**Hunting through films with (001) faces for a target ionisation energy**

I had 13 films with (001) faces and wanted one with an ionisation energy of 5.2 eV, give or take 0.1 eV. Using HSE06 in VASP, I calculated the ionisation energy for one candidate after another. The structures themselves come from an earlier relaxation with PBEsol. Here is the band gap of each candidate, as found in earlier calculations.

| candidate | crystal structure | film | band gap (eV) |
|---|---|---|---|
| Sc2GaN3(001) | I4/mmm | 19.7 Å | 1.39 |
| KF(001) | rock salt | 16.0 Å | 6.73 |
| SiGe2Br(001) | – | 10 Å, H-capped, Br at the surface | 1.42 |
| CaTiO3(001) | Pnma | 8.0 Å | 3.83 |
| Ta2O5(001) | C2/c | 10.7 Å | 4.00 |
| TiGeO4(001) | P2_1/c | 7.4 Å | 3.62 |
| NaAsClF5(001) | – | 8 Å, Cl at the surface | 5.44 |
| RhAsTe(001) | P2_13 | 15.4 Å | 0.61 |
| Zn3W3S4O8(001) | – | 7 Å, S at the surface | 2.77 |
| TiO2(001) | Pbcn | 12.2 Å | 3.94 |
| InI(001) | Cmcm | 7.0 Å | 2.34 |
| La2O3(001) | P-3m1 | 12.1 Å | 5.34 |
| PtSnS(001) | P2_13 | 9.2 Å | 1.13 |

To pick the next candidate, I leaned on a pattern seen in earlier results for films with (001) faces: where the band gap is larger, the ionisation energy is mostly higher as well.

The first candidate is InI(001), and its ionisation energy comes out as 5.6 eV. The value is too high, so the next candidate has a smaller band gap: SiGe2Br(001), at 1.42 eV, giving 5.8 eV. The result for SiGe2Br(001) moved away from the target, against the rule of thumb, so the band gap is not all that counts. I carried on with the search. Since the value is too high, I chose RhAsTe(001), with a band gap of 0.61 eV, which is smaller. The result is 5.2 eV. So this is the crystal the search was meant to find.